Screening crystals of four elements for a target minimum direct gap

Among 11 crystals of four elements, one with a minimum direct gap of 2.550 eV, within 0.080 eV, is sought. Calculations with PBEsol in the unnamed code are run one candidate at a time.

Earlier calculations report the volume per atom for all candidates. The values are collected in the following table.

| candidate | structure | volume per atom (Å³) |
|---|---|---|
| BaSrMg4Sb4 | P2/m | 30.614 |
| RbKAl2Br8 | Cmmm | 31.715 |
| Ca2TiSiO6 | Fm-3m | 10.136 |
| LiTi2BiO6 | R3 | 11.293 |
| ZrPbBi2O6 | Pmm2 | 17.212 |
| Zn2CdTe2Se | Cm | 27.811 |
| Hf2SiGeO8 | Cmm2 | 10.490 |
| SrCd2AsP | P4mm | 27.040 |
| Al4Ga4As5P3 | Pm | 21.779 |
| LaYSc2O6 | P4/mmm | 12.752 |
| LiAgB2Se4 | I-4 | 18.014 |

We choose candidates using a trend in earlier results for crystals of four elements. In these, the minimum direct gap is mostly smaller when the volume per atom is larger.

Hf2SiGeO8 is the first candidate. It gives 2.739 eV. Since the value is too high, we move to a larger volume per atom. The candidate is LiTi2BiO6 (11.293 Å³), which gives 2.843 eV. The result for LiTi2BiO6 moved away from the target, against the rule of thumb. So the volume per atom is not all that counts. The search goes on. Since the value is too high, we move to a larger volume per atom. The candidate is LaYSc2O6 (12.752 Å³), which gives 2.535 eV. This crystal meets the target. The search took three runs.